Using PBEsol calculations in GPAW 26.7.0, one crystal at a time, we look among 11 films that contain germanium for a work function of 3.9 eV, within 0.1 eV.

The table below lists, for each candidate, the mean nearest-neighbour distance obtained in earlier calculations.

```
candidate,crystal structure,film,mean nearest-neighbour distance (Å)
Si2Ge5C(11-20),P3m1,5.7 Å,2.24
Si3Ge2C(100),Imm2,5.4 Å,2.06
TiSiGe(100),Fdd2,6.1 Å,2.51
PtIrSiGe(100),Pmn2_1,10.8 Å,2.40
Si2Ge2SnC(010),Imm2,5.8 Å,2.23
TiNiSiGe(100),Pmn2_1,5.8 Å,2.42
BaMg2Ge2(100),I4/mmm,9.2 Å,2.80
Ta2NbGe6(001),C222,6.7 Å,2.64
CoPdGe2(001),P2_1,14.6 Å,2.40
YAuGe(11-20),P6_3mc,8.8 Å,2.67
Si3Ge4C(11-20),P3m1,5.6 Å,2.24
```

For films that contain germanium, earlier results indicate that mean nearest-neighbour distance and work function mostly run against each other. A larger mean nearest-neighbour distance tends to mean a smaller value of work function, and we let this steer the search.

1. For TiNiSiGe(100), our first candidate, the result is 4.5 eV.
2. We are above the target and therefore move to a larger mean nearest-neighbour distance. For Ta2NbGe6(001), at 2.64 Å, we find 4.4 eV.
3. Since the result is too high, we choose BaMg2Ge2(100), whose mean nearest-neighbour distance of 2.80 Å is larger. The calculation gives 3.2 eV.
4. Joining the last two results by a straight line, we expect the target near a mean nearest-neighbour distance of 2.71 Å. The closest remaining candidate is YAuGe(11-20), at 2.67 Å, which yields 3.9 eV.

We have therefore found the crystal we were looking for, after four runs in total.